Which of 9 crystals that contain zirconium has a longitudinal speed of sound of 4.782 km/s, within 0.100 km/s? Each candidate is calculated in turn. The calculations use r2SCAN+rVV10 in VASP 6.6.1.

Earlier calculations supply the mean nearest-neighbour distance. The table gives it for every candidate.

| candidate | structure | mean nearest-neighbour distance (Å) |
|---|---|---|
| ZrSnO4 | P2_1/c | 2.067 |
| Zr2Pd | I4/mmm | 2.892 |
| ZrC | rock salt | 2.353 |
| ZrIn3 | Cu3Au type | 3.152 |
| ZrSn3O8 | R-3 | 2.070 |
| ZrO2 | fluorite | 2.200 |
| BaZrO3 | cubic perovskite | 2.276 |
| ZrHfO4 | I-4m2 | 2.059 |
| ZrCu | CsCl type | 2.809 |

Among crystals that contain zirconium, a larger mean nearest-neighbour distance mostly goes with a lower longitudinal speed of sound. Earlier results show this. The choice of candidate follows from it.

ZrSn3O8 is calculated first. Its longitudinal speed of sound is 7.450 km/s.

That is too high. The next candidate has a larger mean nearest-neighbour distance. It is ZrCu, with a mean nearest-neighbour distance of 2.809 Å. It gives 4.725 km/s.

Result for ZrCu: 4.725 km/s. It meets the target. The search needed two runs.